I am looking for the biaxial strain in its plane at which the band gap of MgSnO2 (single layer) comes to 2.18 eV (within 0.01 eV), using PBE in VASP. Runs are possible only at -2, -1, 0, +1 and +2 %, so the answer has to come from these settings.

At 0 % I get 2.21 eV. The value is too high so far. With only one point the direction is unknown, so next I calculated at +1 % and got 2.24 eV. Fitting a line to the last two runs puts the target at about -1.0 %, so I went to -1 % as the nearest setting. It gives 2.17 eV. That is close enough to the target of 2.18 eV, and the search ends here.